Out of 12 crystals that contain bromine, I wanted one whose elastic constant C12 came to 86 GPa within 2 GPa. I ran LDA calculations in SIESTA 5.4.2, one candidate after another. The table below lists the volume per atom of each candidate, taken from earlier calculations.

| candidate | volume per atom (Å³) |
|---|---|
| Zn2AsBr (R3m) | 23.81 |
| Zn2AsBr (P3m1) | 24.14 |
| Mg4AsBr5 (P-62m) | 27.42 |
| Mg2BrCl3 (P3m1) | 21.93 |
| Zn2BiBr (R3m) | 28.98 |
| Zn2PBr (R3m) | 22.17 |
| Mg2PBr (R3m) | 26.41 |
| Mg4AsBr3Cl2 (P-62m) | 25.29 |
| Hf2BrN2Cl (R3m) | 16.74 |
| Zn2PBr (P3m1) | 22.28 |
| Zn2SbBr (R3m) | 27.36 |
| Zr2BrN2Cl (R3m) | 17.29 |

For crystals that contain bromine, a larger volume per atom had mostly gone with a lower elastic constant C12 in earlier results. I chose candidates with that in mind.

1. First I calculated Zn2AsBr (R3m). Its elastic constant C12 was 54 GPa.
2. The result was below the target, so the next candidate needed a smaller volume per atom. I chose Zr2BrN2Cl (17.29 Å³), which gave 86 GPa.

The result was within the tolerance, so the search among the crystals ended here after two runs.